Calculations with r2SCAN in VASP 6.6.1 seek the strain along [1-100] under uniaxial stress at which the volume per atom of Mg2Cu (P6_222) equals 17.614 Å³, within 0.020 Å³. Calculations are available only at -2, -1, 0, +1 and +2 %.

The first run is made at 0 %. The result is 17.678 Å³. The result so far was too high. Since stretching a crystal usually gives it more volume, the next run used -2 %. It gave 17.537 Å³. By a linear estimate, the target lies at about -0.9 %. The run is made at -1 %, the nearest possible setting. It yields 17.604 Å³. This is close enough to the target. The search took three runs in all.